The task is to find the share of Se replaced by S at which the mean nearest-neighbour distance of Zn2TeSe (P3m1) reaches 2.4407 Å, within 0.0030 Å, using Stillinger-Weber calculations in LAMMPS 22 Jul 2025. Runs are possible at 0, 33.3, 66.7 and 100 % only, so the answer has to be one of these settings.

The search begins at 0 %, with a result of 2.5098 Å. A value above the target came from the very first run, which used an extreme setting. Only the settings on the opposite side are left, and 33.3 % is tried next, giving 2.4686 Å. The last two runs, joined by a straight line, point to about 56 %. The run is made at 66.7 %, the nearest available setting, with a result of 2.4525 Å. Linear estimation from the last two runs gives about 91 %. At 100 %, the closest setting available, the result is 2.4401 Å. With this value inside the tolerance, the search stops after four runs.